This report tracks a search among 15 crystals of space group R32 for a minimum direct gap of 6.112 eV within 0.100 eV, using HSE06 in VASP, one candidate per run. All calculations use structures relaxed with r2SCAN.

Each candidate's mean atomic mass is known beforehand:

| candidate | mean atomic mass (u) |
|---|---|
| SrSc2B2O7 | 26 |
| BaHfAl2O6 | 47 |
| SrAl2PbO6 | 44 |
| YSc2AlO6 | 30 |
| SrAl2B2S7 | 32 |
| Sc2TiPbO6 | 44 |
| Sc5AlN6 | 28 |
| LaYSc2O6 | 41 |
| SrAl2B2Se7 | 60 |
| Sc2PbB2O7 | 36 |
| LuYSc2O6 | 45 |
| BaTiAl2O6 | 34 |
| HfAl2PbO6 | 54 |
| KBe2BO3F2 | 17 |
| SrAl2B2O7 | 23 |

Among crystals of space group R32, a higher mean atomic mass has mostly gone with a smaller minimum direct gap in earlier results, and the choice follows this.

Run 1, BaHfAl2O6: 4.739 eV.

This is too low, so next is a crystal with a lower mean atomic mass: Sc2PbB2O7, with 36 u. It gives 5.646 eV.

A straight line through the last two results meets the target at a mean atomic mass of about 30 u, so we calculate YSc2AlO6, the nearest remaining at 30 u, and get 5.033 eV.

The result for YSc2AlO6 moved away from the target, against the rule of thumb, so mean atomic mass is not all that counts. The search continues. Since the value is too low, we pick SrAl2B2O7, whose mean atomic mass is lower at 23 u. The result is 6.414 eV.

A straight line through the last two results puts the target at a mean atomic mass of about 25 u. Of the remaining candidates, SrSc2B2O7 comes nearest (26 u) and gives 6.113 eV.

This crystal fits the target within tolerance, so the search stops here.